Which of 8 crystals of three elements has an effective hole mass of 2.002 mₑ, within 0.070 mₑ? We calculate the effective hole mass one candidate at a time with GLLB-SC in GPAW. All crystals entered the calculations in structures previously relaxed with HSE06.

Below is the band gap of each candidate, as obtained in earlier calculations.

```
candidate	structure	band gap (eV)
ZnSiP2	P-4m2	1.6
CaSn2O5	C2/c	4.1
GaCuTe2	I-42d	0.9
KTlO	C2/m	2.9
VInO4	I4_1/a	3.3
ZnSnP2	I-42d	1.6
B4AsP3	I-42m	1.8
Al3BP4	Amm2	1.7
```

The choice is guided by earlier results for crystals of three elements: where the band gap is larger, the effective hole mass is mostly larger as well.

1. The first result, for KTlO, is 1.887 mₑ.
2. This is too low, so the next candidate has a larger band gap: VInO4, with 3.3 eV. It gives 2.037 mₑ.

This crystal falls within the tolerance and is therefore the match. The search took two runs.